## Which pressure puts the volume per atom of SiGe7 (Cm) where we want it

We want the pressure at which SiGe7 (Cm) has a volume per atom of 21.97 Å³, give or take 0.05 Å³. The runs below use r2SCAN in GPAW. The choice is limited to 0, 1, 2 and 4 GPa, so any answer has to be one of those.

The run at 0 GPa is the starting point, and it yields 22.51 Å³.

At this point the result is too high. The physics helps here: pressure lowers the volume per atom. So 2 GPa is the sensible next step, and it returns 21.96 Å³.

That meets the target within the tolerance, and the search ends here.

An interpolation between the runs puts exactly 21.97 Å³ near 1.96 GPa.